Which of the crystals of space group F-43m comes closest to the wanted volume per atom

The goal is a crystal with a volume per atom of 16.0 Å³, within 0.7 Å³, from among 10 crystals of space group F-43m. Each candidate is computed separately using PBE in the unnamed code.

The mean atomic mass of each candidate is already known and is listed below.

| candidate | mean atomic mass (u) |
|---|---|
| Al2Co | 37.6 |
| Ca3C5 | 22.5 |
| Sc5W | 68.1 |
| ZnH2 | 22.5 |
| MgSi4N | 25.1 |
| Zr4ZnPd | 89.4 |
| FeBr4 | 75.1 |
| Al4Ga3 | 45.3 |
| PdGe5 | 78.3 |
| RhRu4Te | 105.8 |

The choice is guided by earlier results for crystals of space group F-43m. In these, a higher mean atomic mass mostly accompanies a larger volume per atom. The first candidate is Zr4ZnPd. Its volume per atom comes out as 21.0 Å³. A value above the target calls for a lower mean atomic mass. The choice is PdGe5, whose mean atomic mass is 78.3 u, and its result is 32.6 Å³. Contrary to the expected tendency, PdGe5 lies further from the target than before. The mean atomic mass alone does not decide the outcome, and the search goes on. To bring the value down, a candidate with a lower mean atomic mass is taken: Al2Co, at 37.6 u. The result is 15.8 Å³. This crystal fulfils the condition. The search ends after three runs.